The task is to identify which of 13 crystals that contain molybdenum has a volume per atom within 0.3 Å³ of 9.6 Å³, calculating the volume per atom with PBEsol in VASP for one candidate at a time. The mean atomic mass of each candidate is known in advance:

```
candidate          mean atomic mass (u)
NiMoPb2O6 (Fm-3m)                    67
ZrMoCS (P3m1)                        58
Cr2MoB12 (Immm)                      22
Ti2MoN3 (P-3m1)                      39
NbWMo2 (C2/m)                       117
AlGaMo6 (Pm-3)                       84
FeCoPtMo (P4/mmm)                   101
VMoN2 (Imm2)                         44
Mo2As3 (C2/m)                        83
RuMo (R-3m)                          99
La2VMoN4 (P-6m2)                     60
HfMoO4 (Cmmm)                        56
Ti2NbMoN4 (P2/m)                     43
```

Among crystals that contain molybdenum, a higher mean atomic mass has mostly gone with a larger volume per atom in earlier results, and the search uses this as a guide. Candidate 1, HfMoO4, yields 11.8 Å³. Too high. Next is Ti2MoN3, whose mean atomic mass is lower at 39 u. Result: 9.5 Å³. This is the crystal the search was looking for.